# Search over pressure for a prescribed volume per atom of SiGe2Pb (P3m1)

The aim here is to find the pressure for which SiGe2Pb (P3m1) has a volume per atom of 25.684 Å³, to within 0.100 Å³. Calculations were carried out with VASP 6.6.1 at the PBE level. Runs are available at 0, 1.5, 3, 4.5 and 6 GPa and at no other settings.

A calculation at 0 GPa gives a value of 27.062 Å³. Because pressure lowers the volume per atom, a result that is too high points towards 1.5 GPa. The calculation at that setting gives 26.290 Å³.

A linear estimate based on the last two points places the target near 2.7 GPa. We therefore ran at 3 GPa, the closest setting available, and obtained 25.626 Å³. With the target of 25.684 Å³ now matched within the tolerance, the search ends after three runs.